The objective was a volume per atom of 13.249 Å³ (tolerance 0.020 Å³) for CdO (rock salt), adjusted through the biaxial strain in the (001) plane. Runs were done in VASP 6.6.1 with r2SCAN. No runs could be made outside the settings -1.6, -0.8, 0, +0.8 and +1.6 %.

A first calculation at 0 % returned 13.181 Å³.
It was known that stretching a crystal usually gives it more volume. As the current value was too low, the search moved to +1.6 %, which gave 13.400 Å³.
A straight line through the last two runs reached the target at about +0.50 %. The nearest available setting was +0.8 %, which gave 13.289 Å³.
Between the neighbouring settings 0 % and +0.8 % the result crossed 13.249 Å³, but no available setting came within the tolerance. The best result was 13.289 Å³, from +0.8 %. A linear estimate placed the crossing near +0.50 %.